## Finding the pressure that gives Sr3ZrTi2O9 (P4/mmm) the wanted density

Goal: find the pressure at which Sr3ZrTi2O9 (P4/mmm) has a density of 5.14 g/cm³, give or take 0.01 g/cm³. Method: PBE in Quantum ESPRESSO 7.5. For this check, the available settings are 0, 2, 4 and 8 GPa, so the answer has to come from one of those.

The first calculation, at 2 GPa, gives 5.10 g/cm³.

The value so far is too low. Since pressure raises the density, the next run goes to 8 GPa, which gives 5.27 g/cm³.

A linear estimate gives about 3.4 GPa. The closest available setting is 4 GPa, with 5.16 g/cm³.

This search ends without a match. The target, 5.14 g/cm³, falls between the results for the neighbouring settings 2 GPa and 4 GPa, and neither is close enough. 4 GPa comes nearest, with 5.16 g/cm³. A linear estimate puts the target at roughly 3.3 GPa.